## Adjusting share of Al replaced by Ga to reach a target lattice parameter a in AlAgO2 (R-3m)

For AlAgO2 (R-3m), the share of Al replaced by Ga is sought at which the lattice parameter a equals 2.9717 Å to within 0.0070 Å. The calculations employ r2SCAN and were run in the unnamed code. Calculations can be carried out only at the following settings: 0, 33.3, 66.7 and 100 %.

The initial run was made at 33.3 % and produced 2.9150 Å. The result lies below the target. Since one run alone does not indicate the direction of change, a further calculation was performed at 0 %. It gave 2.8799 Å. On a straight-line estimate through the last two results, the target lies at about 87 %. The next run was therefore made at 100 %, the nearest possible setting, and gave 2.9838 Å. Since the target falls between the values obtained at 33.3 % and 100 %, an intermediate setting, 66.7 %, was chosen next. The result was 2.9497 Å. The available settings do not permit a result within the tolerance. The results for 66.7 % and 100 %, which are adjacent, bracket the target of 2.9717 Å without either falling inside the tolerance. The setting 100 % comes nearest, with 2.9838 Å, and linear interpolation gives an estimate of about 88 % for the target.

The runs described above are listed below in the order in which they were carried out.

```json
[
  {"share replaced (%)": 33.3, "a (Å)": 2.9150},
  {"share replaced (%)": 0, "a (Å)": 2.8799},
  {"share replaced (%)": 100, "a (Å)": 2.9838},
  {"share replaced (%)": 66.7, "a (Å)": 2.9497}
]
```